Solving for the pressure at which Si (R-3) reaches a target lattice parameter c

The question is at which pressure the lattice parameter c of Si (R-3) reaches 5.414 Å. A tolerance of 0.008 Å is allowed. Calculations with LDA in ABINIT answer it. We can run the calculation at 0, 2.5, 5 and 7.5 GPa, and at no other setting.

The first run is at 0 GPa. It gives 5.571 Å. The value so far is too high. We know that pressure usually shortens the lattice parameters. The next setting is therefore 2.5 GPa. It gives 5.513 Å.

Draw a straight line through the last two points. It meets the target near 6.8 GPa. At 7.5 GPa, the closest setting, we get 5.412 Å. This is within the tolerance. The search ends.